**Finding the pressure at which LiNbS2 (P6_3/mmc) reaches a target mean nearest-neighbour distance**

We seek the pressure at which the mean nearest-neighbour distance of LiNbS2 (P6_3/mmc) reaches 2.4062 Å within 0.0050 Å, using calculations with PBEsol in CP2K. Computations were restricted to 0, 3, 6 and 12 GPa.

The first run, at 0 GPa, gives 2.5027 Å.

3 GPa is chosen next because the value is too high and pressure usually brings the atoms closer together. It gives 2.4819 Å.

A linear estimate from the last two runs puts the target at about 13.9 GPa. The nearest setting available is 12 GPa, which gives 2.4040 Å.

The target of 2.4062 Å is thus met within tolerance, after three runs.